# Determination of the biaxial strain in the (0001) plane that sets the volume per atom of InSe (R3m)

To find the biaxial strain in the (0001) plane giving InSe (R3m) a volume per atom of 29.48 Å³ (tolerance 0.06 Å³), a series of r2SCAN+D4 calculations was run in VASP 6.6.1. Only the settings -3, -2, -1 and 0 % can be run.

A first calculation at 0 % yields 29.82 Å³. The last value is too high. Because stretching a crystal usually gives it more volume, the search moves to -1 %. The result there is 29.46 Å³. The deviation from the target is within the tolerance, which ends the search. For exactly 29.48 Å³, interpolation between the runs gives a setting of about -0.94 %.